## Lattice parameter a of FeCoSi4 (R-3m) as a function of pressure

We search for the pressure that brings the lattice parameter a of FeCoSi4 (R-3m) to 3.7661 Å ± 0.0050 Å, using rev-vdW-DF2 in CP2K. The accessible settings are limited to 0, 5, 10 and 15 GPa.

A first calculation at 0 GPa returns 3.7996 Å.

Because pressure usually shortens the lattice parameters, a value that is too high points to 5 GPa as the next setting. That run gives 3.7648 Å. That matches the target of 3.7661 Å within the tolerance, and the search stops here.